Among 10 crystals that contain potassium, we are looking for one with a Debye temperature of 180.62 K, within 4.00 K. We compute the Debye temperature for one crystal after another, using PBE+D3(BJ) in SIESTA. Here is the volume per atom for each candidate, known from earlier calculations:

| candidate | volume per atom (Å³) |
|---|---|
| KSr2AsCl2 (P-6m2) | 31.11 |
| K4IF3 (Pm-3m) | 28.35 |
| KAgGeF6 (F-43m) | 17.36 |
| KAgSiF6 (F-43m) | 16.01 |
| K2MgH2F2 (I4/mmm) | 15.74 |
| KCl (rock salt) | 30.84 |
| K4AgAuP2 (C2/m) | 26.70 |
| KBr (rock salt) | 34.95 |
| KSr2AsBr2 (P-6m2) | 33.52 |
| KAgSnF6 (F-43m) | 19.30 |

We can use a trend from earlier results: among crystals that contain potassium, when the volume per atom goes up, the Debye temperature mostly goes down. So when the Debye temperature should be lower, we pick a candidate whose volume per atom is larger.

Starting with K4IF3, the Debye temperature is 237.02 K. The result exceeds the target. The next choice, KBr, has a larger volume per atom of 34.95 Å³ and gives 181.02 K. We can stop here. KBr comes out at 181.02 K, which is on target, after two runs.